**Which of the crystals of space group I4/mmm has the wanted maximum atomic spin moment**

The maximum atomic spin moment of 11 crystals of space group I4/mmm is not yet known. One with 6.8 μB, within 0.2 μB, is wanted. They are calculated one at a time with PBE+U in VASP.

Earlier calculations provide the volume per atom of every candidate. The table shows them.

\begin{tabular}{lr}
\hline
candidate & volume per atom (Å³) \\
\hline
Sr2CoAu2O6 & 13.8 \\
Ba3V2O7 & 14.5 \\
Sr5Fe2WO10 & 14.7 \\
CaCo2F8 & 20.6 \\
BaLa2Ni2O7 & 13.2 \\
Sr2FeBiO6 & 13.9 \\
BaEu2Ir4Ge16 & 21.0 \\
Sr5V2InO10 & 14.5 \\
Mn2Pb5BiO10 & 15.1 \\
BaEu2Rh4Ge16 & 20.8 \\
Sr2NbVO6 & 13.1 \\
\hline
\end{tabular}

For crystals of space group I4/mmm, earlier results link volume per atom and maximum atomic spin moment. A larger volume per atom usually comes with a larger maximum atomic spin moment. The next candidate is chosen on this basis.

The first calculation, for CaCo2F8, gives 3.2 μB. The result is below the target, so a crystal with a larger volume per atom comes next. This is BaEu2Ir4Ge16, with 21.0 Å³. Its result is 6.7 μB. This is the crystal sought. The search took two runs.